**Tuning the band gap of CdI2 (single layer) through the biaxial strain in its plane**

To find the biaxial strain in its plane for which the band gap of CdI2 (single layer) equals 2.33 eV within 0.02 eV, we run a series of PBEsol calculations in VASP. The calculations are limited to a fixed set of settings, namely -3, -1.5, 0, +1.5 and +3 %.

The search begins at 0 %, with a result of 2.44 eV. This is too high, and a single run does not show which way to go, so a second run follows at -1.5 %. It gives 2.34 eV. Since this lies within the tolerance, no further runs are needed.